### Finding the biaxial strain in the (0001) plane that gives Cd2SeS (P3m1) a chosen volume per atom

The task here is to find the biaxial strain in the (0001) plane at which the volume per atom of Cd2SeS (P3m1) comes to 26.686 Å³, within 0.030 Å³. We answer it by calculation with PBEsol in Quantum ESPRESSO 7.5. We are restricted to the settings 0, +0.75, +1.5 and +2.25 %, since these are the only ones for which calculations can be run.

A first calculation at 0 % yields 26.480 Å³. The value so far is too low. Since stretching a crystal usually gives it more volume, the next setting lies on the side that corrects this, and it is +1.5 %. It gives 26.919 Å³.

Drawing a straight line through the last two results, we expect the target at about +0.70 %. The closest setting we can use is +0.75 %. It gives 26.689 Å³. That is within the tolerance. The answer is +0.75 %, with a value of 26.689 Å³, found after three runs.